## Finding the share of In replaced by Sc that sets the density of InAlN2 (P3m1)

Goal: the share of In replaced by Sc where InAlN2 (P3m1)'s density comes to 4.03 g/cm³, within 0.10 g/cm³. Calculations are done with PBEsol in VASP. We can run the calculation at 0, 33.3, 66.7 and 100 % only.

At 100 %, the first run gives 3.38 g/cm³. The first run sat at an end of the range. Its value was too low. So only the settings on one side are left. We try 66.7 % next and get 4.10 g/cm³.

This is within the tolerance. The search ends. Interpolation between the runs puts exactly 4.03 g/cm³ at about 69.9 %.